**Determination of the number of layers at which SnS2 (P6_3mc) attains a specified electron affinity**

The number of layers at which the electron affinity of SnS2 (P6_3mc) reaches 5.285 eV, within 0.008 eV, is sought. It is determined by calculations with r2SCAN+D3(BJ) in GPAW 26.7.0. The available settings are restricted to 1, 2, 3 and 4 layers.

Starting at 2 layers, the calculation yields 5.213 eV. Too low a value is obtained, and with one run alone the direction cannot be judged. A second run at 1 layer gives 5.130 eV. Since the last step increased the distance to the target, the search is turned to 4 layers, where 5.282 eV is obtained. Agreement with the target within the tolerance is reached, and the search is closed, three runs having been made.

The following table lists every run mentioned in the preceding text, in the sequence in which the runs were made.

```
layers  electron affinity (eV)
2                        5.213
1                        5.130
4                        5.282
```